We look for a crystal with a density of states near the Fermi level of 0.130 states/eV per atom, give or take 0.020 states/eV per atom, among 8 crystals of space group P-62m that contain nitrogen. The density of states near the Fermi level is computed for one candidate after another, with PBE in VASP. Earlier calculations give the mean nearest-neighbour distance of each candidate, listed below.

```
candidate  mean nearest-neighbour distance (Å)
TaN                                     2.0938
ZrTa2N3                                 2.1564
Ta2WN3                                  2.0657
Ta2MoN3                                 2.0702
MoN                                     2.0376
Ta2NbN3                                 2.0980
NbN                                     2.0891
Ta2RuN3                                 2.0745
```

In earlier results for crystals of space group P-62m that contain nitrogen, the ones whose mean nearest-neighbour distance is larger mostly have a density of states near the Fermi level that is lower, so the mean nearest-neighbour distance is a useful guide here.

First up is TaN, with a density of states near the Fermi level of 0.098 states/eV per atom. That is too low, so a crystal with a smaller mean nearest-neighbour distance is next: Ta2RuN3, whose mean nearest-neighbour distance is 2.0745 Å. It gives 0.429 states/eV per atom. Drawing a straight line through the last two points, the target should sit at a mean nearest-neighbour distance near 2.0919 Å. The closest remaining candidate is NbN at 2.0891 Å, which gives 0.147 states/eV per atom. This is the crystal we were looking for, so the search stops here.